Calculations with LDA in SIESTA are carried out on 15 crystals of space group P6/mmm, one at a time, to find one with a density of 16.2 g/cm³, within 0.6 g/cm³. The known values of mean atomic mass for the candidates are given below.

| candidate | mean atomic mass (u) |
|---|---|
| YPt5 | 177.38 |
| Li3N | 8.71 |
| YRh5 | 100.58 |
| AlB2 | 16.20 |
| Li3As | 23.94 |
| SrGa2Ir3 | 133.95 |
| YAl3Ni2 | 47.87 |
| WB2 | 68.49 |
| ScCo6Ge6 | 64.18 |
| NbAu2 | 162.28 |
| TaB2 | 67.52 |
| Ni3CuSn2 | 79.51 |
| YMn2Al3 | 46.62 |
| BaGa5 | 80.99 |
| Li3P | 12.95 |

Earlier results for crystals of space group P6/mmm show that those with a higher mean atomic mass mostly have a higher density. This relation is used to guide the choice of candidates.

Ni3CuSn2 is taken as the first candidate. The calculated density is 8.8 g/cm³.

As the result is too low, a candidate with a higher mean atomic mass is taken next. For NbAu2 (162.28 u), the calculation gives 16.3 g/cm³.

This crystal is therefore the one sought, and the search ends after two runs.